### Crystals of space group P3m1: looking for a suitable maximum zone-centre phonon frequency without LO shift

To find a crystal with a maximum zone-centre phonon frequency without LO shift of 1070 cm⁻¹ (within 30 cm⁻¹) among 17 crystals of space group P3m1, I ran rev-vdW-DF2 calculations in VASP, one candidate after another. The table below lists each candidate together with its mean atomic mass, known beforehand.

| candidate | mean atomic mass (u) |
|---|---|
| Ag2PbAsI | 125 |
| Ag2PbPI | 116 |
| HfSeS | 97 |
| SnSO | 56 |
| AlBAsN | 32 |
| IrSO | 80 |
| WMoTe3Se | 124 |
| HfPtSe2S2 | 99 |
| Ag2PbBiI | 152 |
| Ge3Te2Se | 92 |
| ZnPbSeS | 96 |
| TiSO | 32 |
| In2TeSe | 109 |
| AlBSbN | 43 |
| Ag2PbSbI | 134 |
| AlGePS | 41 |
| MoSeS | 69 |

Earlier results for crystals of space group P3m1 show that those with a higher mean atomic mass mostly have a lower maximum zone-centre phonon frequency without LO shift, and I used that to guide the choice.

For Ag2PbBiI, the first candidate, the maximum zone-centre phonon frequency without LO shift came out as 128 cm⁻¹. Being below the target, this pointed towards a lower mean atomic mass, so I took AlBAsN next, with a mean atomic mass of 32 u, and got 1068 cm⁻¹. So this is the crystal in question, and the search ended after two runs.